**Reaching a target density in SiC (P6_3mc) by varying the biaxial strain in the (0001) plane**

The question: at which biaxial strain in the (0001) plane does the density of SiC (P6_3mc) reach 3.37 g/cm³, within 0.01 g/cm³? Calculations with PBEsol+D3(BJ) in SIESTA 5.4.2 answer it. Runs are available only at -2.4, -1.6, -0.8 and 0 %.

The starting point is 0 %. There the value is 3.23 g/cm³. So far the value is too low. We know that stretching a crystal usually lowers its density. The search therefore moves to −1.6 %. The result is 3.32 g/cm³.

A linear estimate from the last two runs points to about −2.49 %. The closest setting we can use is −2.4 %. The result there is 3.37 g/cm³. The result is close enough to 3.37 g/cm³. The search is complete after three runs.